For TiO2 (I4_1/amd), we search for the biaxial strain in the (001) plane that gives a volume per atom of 11.53 Å³, within 0.02 Å³, using Buckingham as implemented in LAMMPS 22 Jul 2025. We compute this quantity only at -1.5, -0.75, 0, +0.75 and +1.5 %.

The search begins at 0 %, which yields 11.34 Å³.

Because stretching a crystal usually gives it more volume and the present value is too low, we choose +1.5 % as the next setting. It gives 11.52 Å³. This result lies within the tolerance, and the search ends.